The task is to find the strain along [1-100] under uniaxial stress that brings the minimum direct gap of SnS2 (CdI2 type) to 1.25 eV within 0.02 eV. I use LDA in Elk 10.4.9 for each run. I took the crystal structures from earlier relaxations with PBE+D3(BJ). Runs are only possible at -1, 0, +1 and +2 %.

A first run at 0 % yields 1.46 eV. This is too high, and one run does not tell me which way to go, so I try +1 %. It gives 1.36 eV. A straight line through the last two runs reaches the target at about +2.1 %. The nearest available setting is +2 %, which gives 1.26 eV. This satisfies the tolerance, so no further run is needed.